To find a crystal with a Debye temperature of 603.5 K within 20.0 K among 12 crystals of two elements, candidates are calculated one after another with PBEsol in VASP 6.6.1. The table gives the known mean atomic mass of every candidate.

| candidate | mean atomic mass (u) |
|---|---|
| MnCd2 (P4/mmm) | 93.3 |
| GaP (Pa-3) | 50.3 |
| BaGa2 (P6/mmm) | 92.3 |
| NbPd2 (Immm) | 101.9 |
| VAu2 (Immm) | 148.3 |
| Ni3Pd (Cmmm) | 70.6 |
| InAs (Pa-3) | 94.9 |
| TiO (NiAs type) | 31.9 |
| Al3Pd2 (P-3m1) | 58.8 |
| NiGe (CsCl type) | 65.7 |
| TaP (rock salt) | 106.0 |
| Cu2Pt (cubic Laves) | 107.4 |

The choice is guided by earlier results for crystals of two elements: in these, a higher mean atomic mass mostly comes with a lower Debye temperature.

First, NiGe is calculated, giving a Debye temperature of 199.6 K. Since the result falls short of the target, the next choice is GaP, whose mean atomic mass of 50.3 u is lower. It yields 446.2 K. Following a straight line through the two latest results, the target lies at a mean atomic mass near 40.5 u, so TiO (31.9 u), the nearest remaining candidate, is tried and gives 873.8 K. After three runs, the search stops short of its aim. The accumulated results and the guiding rule place the mean atomic mass of the wanted crystal between 31.9 u and 50.3 u. None of the remaining candidates lies in that interval, and the nearest value obtained was 446.2 K, for GaP.